The question here is simple: which biaxial strain in the (0001) plane gives ScSb3Te2Se4 (R3m) an in-plane stress of 0.94 GPa, to within 0.09 GPa? We answer it step by step with PBE+D3(BJ) calculations in VASP 6.6.1. Each calculation has to use one of the settings listed here: -1, -0.5, +0.5 and +1 %.

Our first calculation is at -1 %. The result is -0.88 GPa.

So far the value is too low. Since more stretching needs more tensile stress, the next setting to try is -0.5 %, which gives -0.42 GPa.

The last two runs define a straight line, which crosses the target near +0.98 %. The closest setting on offer is +1 %. It gives 0.88 GPa.

This lies within the tolerance, so the search is finished after three runs.